The share of Se replaced by Te at which Nb2W2Se3S5 (Pm) has a formation energy of −0.8043 eV/atom (tolerance 0.0100 eV/atom) is determined from a series of r2SCAN+D3(BJ) calculations with GPAW. Calculations are available only at 0, 33.3, 66.7 and 100 %.

An initial calculation at 66.7 % gives −0.8730 eV/atom. This is too low. The direction of the dependence is not yet known, so a second run is made at 33.3 %. It gives −0.9382 eV/atom. That step went the wrong way, so the setting is changed to the other side, 100 %. Result: −0.8080 eV/atom. This meets the target within the tolerance. No further runs were made.